A maximum zone-centre phonon frequency without LO shift of 491.11 cm⁻¹, within 10.00 cm⁻¹, is the target. The 12 candidates are crystals of three elements, and each is calculated individually with PET-MAD-S 1.6 in UPET. The mean atomic mass of each candidate is already known and listed below.

| candidate | structure | mean atomic mass (u) |
|---|---|---|
| Si4Ge7Sn | P3m1 | 61.62 |
| Li2AlRh | F-43m | 35.94 |
| Hf3Si3As8 | Imm2 | 87.08 |
| TaWMo2 | P2/m | 139.17 |
| GaInSe2 | I222 | 85.62 |
| Al7As6P | R3m | 47.81 |
| Cs3Na2Br5 | I4/mmm | 84.42 |
| Zr2TiN3 | C2/m | 45.39 |
| Zr4HfN5 | R-3m | 61.34 |
| Na5LiS6 | Amm2 | 26.19 |
| TaNbB2 | P4/mmm | 73.87 |
| In7P3N4 | R3m | 68.05 |

Among crystals of three elements, a higher mean atomic mass mostly goes with a lower maximum zone-centre phonon frequency without LO shift, as earlier results show. The search uses this to choose the next candidate. The first candidate is GaInSe2. Its maximum zone-centre phonon frequency without LO shift comes out as 255.25 cm⁻¹. A result that is too low calls for a lower mean atomic mass. The candidate Li2AlRh has 35.94 u. It yields 453.80 cm⁻¹. Line through the last two results: mean atomic mass ≈ 26.60 u. Nearest candidate left is Na5LiS6 at 26.19 u. It gives 487.82 cm⁻¹. The target was 491.11 cm⁻¹, and this result lies within the tolerance. This crystal is therefore the one that was sought.